# Finding the shear strain ε_xy that gives BAs (zinc blende) a target band gap

At which shear strain ε_xy does the band gap of BAs (zinc blende) come to 0.83 eV, within 0.02 eV? Calculations with LDA in the unnamed code answer this. No values are stored for settings other than 0, +0.29, +0.57, +0.86, +1.14, +1.43, +1.71 and +2 %.

At +1.43 %, the starting run gives 0.89 eV. The value is above the target. With only one run, the direction is not yet known, so +0.57 % is tried next and gives 1.04 eV.

The last two runs, joined by a straight line, point to about +1.77 %. The nearest setting available is +1.71 %, and it gives 0.83 eV. Since this lies within the tolerance of the target, no further runs are needed.